For 13 crystals that contain silicon, the task is to find one whose elastic constant C13 equals 51.27 GPa within 5.00 GPa, by calculating the elastic constant C13 of single candidates in VASP with LDA.

The following values of volume per atom were taken from earlier calculations on the candidates.

| candidate | volume per atom (Å³) |
|---|---|
| SiGe9 (I-4m2) | 21.94 |
| Si2Ge3C (I-4m2) | 17.56 |
| Si3Sn (P-4m2) | 22.86 |
| Si7PbC8 (P3m1) | 11.05 |
| SnSiO4 (I-4m2) | 11.01 |
| ScTaSi2O8 (I-4m2) | 10.17 |
| HfSiC2 (P3m1) | 12.73 |
| CoNiSiGe (P4mm) | 11.59 |
| SiSn (P-6m2) | 26.59 |
| SiGe (P-6m2) | 21.08 |
| Si2GeC (P-4m2) | 14.77 |
| Si5Sn (I-4m2) | 21.91 |
| ZnSiN2 (P3m1) | 10.21 |

For crystals that contain silicon, earlier results indicate that the elastic constant C13 is mostly lower where the volume per atom is larger. The candidates are chosen on this basis.

Si5Sn was calculated first and yielded 57.68 GPa. Since the value was above the target, SiGe9 was tried next, with a larger volume per atom of 21.94 Å³. The result was 49.64 GPa. The target of 51.27 GPa is thereby met within the tolerance, and this crystal is identified as the one sought.